Determination of the pressure required for a target band gap in Au2S (Pn-3m)

The band gap of Au2S (Pn-3m) was calculated with PySCF at the LDA level for several values of the pressure, until a value of 1.867 eV was reached within 0.010 eV. The atomic positions and cell parameters had been optimized with HSE06 before these calculations were performed. Only the settings 0, 1, 2 and 4 GPa could be sampled in the calculations.

At 0 GPa, a value of 1.709 eV was obtained. The first run was performed at an end of the range of settings and fell short of the target. The remaining candidates therefore lay on one side only, and the calculation was repeated with 1 GPa, giving 1.786 eV. The target is reached at about 2.1 GPa according to a straight line through the last two results. At 2 GPa, the closest available setting, 1.860 eV was found. This is within the tolerance, and the search was therefore ended.

A complete list of the runs, given in the order of execution, is provided in the table below.

```
pressure (GPa)	band gap (eV)
0	1.709
1	1.786
2	1.860
```